Target: a density of 3.84 g/cm³, within 0.30 g/cm³. Candidates: 13 crystals of three elements. Each is calculated in turn with PBEsol in GPAW 26.7.0. The mean atomic mass is available for all candidates. The table shows it.

| candidate | structure | mean atomic mass (u) |
|---|---|---|
| SrHfO3 | cubic perovskite | 62.8 |
| Hg2PbP2 | Cmcm | 134.1 |
| NbCoO4 | Cmmm | 36.0 |
| TlPbBr3 | R-3c | 130.3 |
| CrAlCo2 | Heusler | 49.2 |
| Ca2NCl | R-3m | 32.4 |
| Mn3Zn2Au | P-3m1 | 82.1 |
| HfMoS4 | P-4m2 | 67.1 |
| CaMg2N2 | P-3m1 | 23.3 |
| La2AsN | P3m1 | 91.7 |
| ZrHf3Se8 | P-42m | 104.9 |
| ScPdSb | half-Heusler | 91.0 |
| ZrSiGe | C2/c | 64.0 |

Earlier results for crystals of three elements show a trend. Those with a higher mean atomic mass mostly have a higher density. This guides the choice of candidates.

The first calculation is for Hg2PbP2. The result is 9.62 g/cm³.

The last result is too high. A crystal with a lower mean atomic mass is next. This is Ca2NCl, with a mean atomic mass of 32.4 u. It gives 2.90 g/cm³.

The last two results define a straight line. It reaches the target near a mean atomic mass of 46.6 u. CrAlCo2 is the nearest candidate left, at 49.2 u. It gives 7.25 g/cm³.

A linear estimate from the last two results gives a mean atomic mass of about 36.0 u. The closest remaining candidate is NbCoO4, with 36.0 u. Its result is 5.94 g/cm³.

Outcome: no crystal found. Range expected for the mean atomic mass: 32.4 u to 36.0 u. This range follows from the results so far and the search rule. No untried candidate lies within it. Closest result: 2.90 g/cm³, obtained for Ca2NCl. Runs made in total: four runs.